For TiN (rock salt), the task is to find the pressure at which the lattice parameter a equals 4.191 Å to within 0.001 Å. The runs below are PBEsol calculations done in the unnamed code. You may choose only among 0, 1.5, 3, 4.5 and 6 GPa, since no other settings can be run.

At 0 GPa, the first run gives a value of 4.204 Å. We know that pressure usually shortens the lattice parameters. With the current value too high, this points to 1.5 GPa as the next setting, which gives 4.197 Å. The last two runs define a straight line, which crosses the target at about 2.8 GPa. At 3 GPa, the nearest available setting, the result is 4.190 Å. With this result close enough to 4.191 Å, the search ends after three runs.